Here the goal is a bulk modulus of 20.8 GPa, to within 0.6 GPa, among 9 crystals of space group Fm-3m that contain bromine. I did the calculations one by one with PBE in VASP 6.6.1.

For each candidate, the formation energy is known from earlier calculations and is shown below.

| candidate | formation energy (eV/atom) |
|---|---|
| Rb2TeBr6 | −1.15 |
| Cs2CaZnBr6 | −1.67 |
| Rb2SnBr6 | −1.31 |
| Cs2AgSbBr6 | −1.18 |
| K2ReBr6 | −1.07 |
| Rb2CaZnBr6 | −1.63 |
| Rb2WBr6 | −1.12 |
| Rb2SeBr6 | −1.02 |
| Cs2InAgBr6 | −1.25 |

Among crystals of space group Fm-3m that contain bromine, a higher formation energy has mostly gone with a lower bulk modulus in earlier results. I relied on that when picking candidates.

1. For Cs2InAgBr6, my first candidate, the bulk modulus is 21.7 GPa.
2. This is too high, so a crystal with a higher formation energy is next: Rb2TeBr6, with −1.15 eV/atom. It gives 9.0 GPa.
3. A straight line through the last two results puts the target at a formation energy of about −1.24 eV/atom. Of the candidates left, Cs2AgSbBr6 comes nearest with −1.18 eV/atom, and it gives 21.2 GPa.

This is the one, and the search ends here.